We want the pressure at which H5C9SClO (P-1) has a lattice parameter c of 11.0159 Å, to within 0.0200 Å. To find it we run HSE06+D3 in VASP at several settings. The setup allows runs at 0, 1, 2, 3 and 4 GPa and at nothing in between.

At 0 GPa the result is 11.2788 Å.

The current result is too high. It helps to recall that pressure usually shortens the lattice parameters. Following that, we moved to 1 GPa, with a result of 11.1087 Å.

A straight line through the last two runs reaches the target at about 1.5 GPa. The nearest setting we can use is 2 GPa, and it gives 11.0104 Å.

This is within the tolerance, and the search is complete after three runs.